**Finding the right strain along [010] under uniaxial stress for a target minimum optical phonon frequency of Nb2VRe (P2/m)**

The question here: at what strain along [010] under uniaxial stress does the minimum optical phonon frequency of Nb2VRe (P2/m) reach 147.1 cm⁻¹, within 0.5 cm⁻¹? We answer it with PET-OMat-S calculations in UPET 0.3.1. Only the settings -1, 0, +1 and +2 % can actually be computed here.

A first run at +1 % comes out at 142.8 cm⁻¹. The value is too low, and one run alone does not show the direction, so we add a run at 0 %. Result: 145.6 cm⁻¹.

Drawing a straight line through the last two results, we expect the target at about -0.5 %. At -1 %, the nearest setting we can use, the result is 147.9 cm⁻¹. There is no setting that meets the target. It lies between the results for -1 % and 0 %, and neither is close enough. We keep -1 % as the closest, with 147.9 cm⁻¹, and note that a linear interpolation gives about -0.7 % for 147.1 cm⁻¹.